# Screening crystals of four elements for a chosen transverse speed of sound

Among 9 crystals of four elements, I looked for one with a transverse speed of sound of 2.0 km/s (within 0.1 km/s), calculating the candidates one after another with PBEsol in the unnamed plane-wave code.

The candidates and their mean nearest-neighbour distances, as obtained in earlier calculations, are as follows:

| candidate | mean nearest-neighbour distance (Å) |
|---|---|
| Y2InCu3O6 (C2/m) | 1.914 |
| Cs2GePbCl6 (Fm-3m) | 2.868 |
| Ba8Bi4H2O (I4/mmm) | 2.932 |
| Sr2NbBiO6 (Amm2) | 2.023 |
| Ac4Br3ClO4 (I4mm) | 2.751 |
| Cs4CdAsP (R3m) | 3.086 |
| Ti2SiGeO8 (Immm) | 1.846 |
| Sr2NbAlO6 (P4/mmm) | 2.076 |
| NbW2CN2 (P3m1) | 2.170 |

Earlier results for crystals of four elements show that those with a larger mean nearest-neighbour distance mostly have a lower transverse speed of sound, which helps guide the choice of the next candidate.

The first candidate is Sr2NbAlO6, and its transverse speed of sound comes out at 4.6 km/s. The result is too high, so a crystal whose mean nearest-neighbour distance is larger comes next. That is Ba8Bi4H2O (2.932 Å), which gives 1.8 km/s. A straight line through the last two results puts the target at a mean nearest-neighbour distance of about 2.871 Å. Of the remaining candidates, Cs2GePbCl6 comes closest at 2.868 Å, and it gives 1.8 km/s. The result is too low, so a crystal whose mean nearest-neighbour distance is smaller comes next. That is Ac4Br3ClO4 (2.751 Å), which gives 2.0 km/s. This crystal fits the requirement, so no further candidates need to be checked.